Locating the biaxial strain in the (010) plane at which BaV2Cu3H2O10 (C2/m) reaches a target volume per atom

Target: a volume per atom of 11.890 Å³ for BaV2Cu3H2O10 (C2/m), within 0.020 Å³. Variable: biaxial strain in the (010) plane. Method: PET-MAD-S 1.6 in UPET. Runs are available only at -1, 0, +1 and +2 %.

Starting at 0 %, the calculation gives 11.661 Å³.
Current result: too low. Because stretching a crystal usually gives it more volume, the search moves to +1 %. Result: 11.768 Å³.
From a straight line through the two latest results, the target is expected near +2.1 %. At +2 %, the nearest setting available, the result is 11.883 Å³.
This is within tolerance. The search ends.